Calculations at the SevenNet-l3i5 level in SevenNet are used here to find, one by one, which of 10 crystals that contain sulfur has an elastic constant C44 of 21 GPa, within 1 GPa. Each candidate's volume per atom, taken from earlier calculations, appears in the following table.

```
candidate    structure  volume per atom (Å³)
Mg5TeS4           I4/m                19.521
VCr4CuS8         F-43m                17.783
Mg3Cd3SeS5        P3m1                25.294
K2Pb2CS           P3m1                28.225
CoNi2SO6            R3                 9.703
Mg6Te4SeS           P3                31.105
Mg5Te4S            R3m                32.019
MgCd2SeS2         P3m1                26.360
Zn3Cd2Se2S3        R3m                23.958
MgHg3Se2S2         R3m                27.943
```

Guiding the choice is a rule from earlier results for crystals that contain sulfur: as volume per atom rises, elastic constant C44 mostly falls.

The search begins with MgCd2SeS2, which gives 14 GPa. Since the result is too low, Mg5TeS4 is chosen next for its smaller volume per atom of 19.521 Å³, and it gives 38 GPa. Joining the last two results by a straight line gives a volume per atom of about 24.365 Å³. Zn3Cd2Se2S3, with 23.958 Å³, is nearest among those left and yields 15 GPa. After three runs, the search has not found the wanted crystal. The results so far, together with the rule that guided the search, place its volume per atom between 19.521 Å³ and 23.958 Å³, yet none of the untried candidates falls in that range. The closest result came from Zn3Cd2Se2S3, with 15 GPa.